Films with (11-20) faces: looking for a given electron affinity

Using PBE in Quantum ESPRESSO, we calculate the electron affinity of candidates from a set of 11 films with (11-20) faces, one at a time, until one lies within 0.030 eV of 4.033 eV.

We start from the band gap of each candidate, which earlier calculations provide. The table shows the values.

| candidate | crystal structure | film | band gap (eV) |
|---|---|---|---|
| Ca2TeSe(11-20) | R-3m | 6.5 Å | 1.1 |
| AlIn2As3(11-20) | P3m1 | 4.3 Å | 1.7 |
| Mg2SeS(11-20) | R3m | 8.3 Å | 2.9 |
| AlGaIn2Sb4(11-20) | R3m | 11.4 Å | 0.6 |
| Cd5Te4S(11-20) | R3m | 6.9 Å | 1.4 |
| Si2GeC(11-20) | R3m | 3.6 Å | 0.9 |
| Pb3SeS2(11-20) | P-3m1 | 8.6 Å | 1.3 |
| Cd4Te3Se(11-20) | R3m | 4.6 Å | 1.9 |
| AlGa3Sb2As2(11-20) | P3m1 | 8.4 Å | 1.1 |
| ScCuS2(11-20) | P3m1 | 9.4 Å | 1.1 |
| Al2GaIn2Sb5(11-20) | R3m | 6.8 Å | 0.2 |

Among films with (11-20) faces, a larger band gap mostly goes with a smaller electron affinity, according to earlier results. That helps us decide which candidate to try.

The search begins with Mg2SeS(11-20). Its electron affinity is 3.356 eV.

The value is below the target, so we go to a smaller band gap. AlIn2As3(11-20), with 1.7 eV, gives 3.612 eV.

Since the result is too low, the next candidate should have a smaller band gap. We take Ca2TeSe(11-20) (1.1 eV) and get 2.973 eV.

The result for Ca2TeSe(11-20) breaks the rule of thumb, a reminder that the band gap is not the only factor. The search continues. To bring the result up, we choose Al2GaIn2Sb5(11-20), whose band gap of 0.2 eV is smaller. Its result is 4.516 eV.

From a straight line through the last two results, the target should sit at a band gap of about 0.5 eV. AlGaIn2Sb4(11-20), with 0.6 eV, is the nearest remaining candidate and gives 4.048 eV.

With this result, the crystal we were after has been found.